### Control of the Fermi velocity of HfWN2 (P-6m2) by biaxial strain in the (0001) plane

The aim was to find the biaxial strain in the (0001) plane that brings the Fermi velocity of HfWN2 (P-6m2) to 3.68 ×10⁵ m/s, within 0.08 ×10⁵ m/s. The calculations used PBEsol in VASP. No setting other than 0, +1.5, +3 and +4.5 % is accessible to the calculations.

At +3 %, the first calculation gave 3.46 ×10⁵ m/s. The value was too low, but one run cannot show the direction. We therefore ran a second calculation at +4.5 % and obtained 3.86 ×10⁵ m/s. No available setting meets the tolerance. The results for +3 % and +4.5 %, two adjacent settings, lie on either side of 3.68 ×10⁵ m/s. The better of these is +4.5 %, giving 3.86 ×10⁵ m/s. Interpolating linearly between them, the target would be reached at about +3.8 %.